**Maximum instantaneous d-shell moment across crystals that contain vanadium: finding a crystal with a set value**

We are given 11 crystals that contain vanadium and need one with a maximum instantaneous d-shell moment of 1.747 μB, to within 0.010 μB. Candidates are calculated one by one using PBEsol+DMFT in w2dynamics. The crystal structures used here had previously been relaxed with r2SCAN. DMFT describes the paramagnet at 600 K. From earlier calculations we already have the maximum lasting d-shell moment for every candidate:

| candidate | structure | max. lasting moment of a d shell (μB) |
|---|---|---|
| TiVO4 | Pnc2 | 0.929 |
| V2W | I4/mmm | 0.220 |
| VWB2 | Amm2 | 0.108 |
| VIn3O6 | R3 | 1.957 |
| V3GaCo4 | I4/mmm | 0.675 |
| ZrHf2VN4 | P3m1 | 0.550 |
| Ta2V2Si4AsP3 | I4mm | 0.079 |
| NbVNi4 | Pmmn | 0.297 |
| VZn2N3 | Cmc2_1 | 0.014 |
| NbVC2 | R-3m | 0.162 |
| VGaNi2 | Heusler | 0.431 |

Here we rely on earlier results for crystals that contain vanadium, in which a larger maximum lasting d-shell moment mostly goes together with a larger maximum instantaneous d-shell moment.

Starting with ZrHf2VN4, the calculation gives a maximum instantaneous d-shell moment of 1.804 μB.

Too high, then. Next is VGaNi2, whose maximum lasting d-shell moment of 0.431 μB is smaller, and it yields 1.926 μB.

For VGaNi2, the outcome runs against the tendency, so maximum lasting d-shell moment does not account for everything. The search goes on. To bring the value down, VZn2N3 is calculated (maximum lasting d-shell moment 0.014 μB, smaller): 1.566 μB.

A straight line through the last two results puts the target at a maximum lasting d-shell moment of about 0.224 μB. Of the remaining candidates, V2W (0.220 μB) comes nearest and gives 1.848 μB.

The last two results, joined by a straight line, point to a maximum lasting d-shell moment of about 0.146 μB. Nearest among those left is NbVC2 (0.162 μB), which yields 1.752 μB.

Here we have found the crystal in question, and no further run is needed.